Finding the pressure that gives Si3GeSn2 (I-4m2) a target maximum zone-centre phonon frequency without LO shift

At which pressure does the maximum zone-centre phonon frequency without LO shift of Si3GeSn2 (I-4m2) come to 342.6 cm⁻¹, within 1.0 cm⁻¹? Calculations with SevenNet-l3i5 in SevenNet answer the question. Runs exist only at the following settings: 0, 1, 2 and 3 GPa.

We start at 0 GPa and obtain 324.8 cm⁻¹. A value that is too low at the outermost setting leaves only one direction open. The search therefore tries 2 GPa next and obtains 342.3 cm⁻¹. With this result inside the tolerance, the search is complete.